We searched for the share of Te replaced by S that brought the formation energy of MgZnCd2Te4 (I-4) to −0.887 eV/atom, to within 0.020 eV/atom, using PBEsol calculations in GPAW 26.7.0. Only a fixed set of settings was available for the simulations: 0, 25, 50, 75 and 100 %.

The first run, at 75 %, gave −0.757 eV/atom. The value was above the target, but one run gave no direction, so the next was made at 25 %, giving −0.568 eV/atom.

Moving away from the target prompted a turn to 100 %, giving −0.879 eV/atom. That settled it. The result lay within the tolerance, and three runs had been enough.

All of these runs are collected in the following table, in the order they were carried out.

```
share replaced (%)  formation energy (eV/atom)
75                                      −0.757
25                                      −0.568
100                                     −0.879
```